At which biaxial strain in the (001) plane does the strain normal to the plane of Li3V3SeS5 (Cm) reach 1.316 %, to within 0.100 %? We answer this with PBEsol calculations in GPAW 26.7.0. The set of possible settings is limited to -1.5, -0.75, +0.75 and +1.5 %.

Starting at -0.75 %, we get 0.626 %. The value so far is too low. Since a crystal that is stretched in a plane usually gets thinner across it, the next run uses -1.5 %, which gives 1.258 %. This result is close enough to 1.316 %, so we stop here.